The question for AlSb (zinc blende) is at which share of Sb replaced by P its lattice parameter a reaches 5.57 Å, within 0.03 Å. We answer it with PBEsol calculations in Quantum ESPRESSO. We can run the calculations at 0, 25, 50, 75 and 100 % and at no other settings.

Starting point: 75 %, which gives 5.64 Å. That is too high, and one run does not show which way to move, so the second run goes at 100 %. It gives 5.47 Å. Neither 75 % nor 100 % gets within the tolerance, although the target of 5.57 Å lies between their results. The closer of the two is 75 % (5.64 Å). Drawing a straight line between them, the target would be reached at roughly 85 %.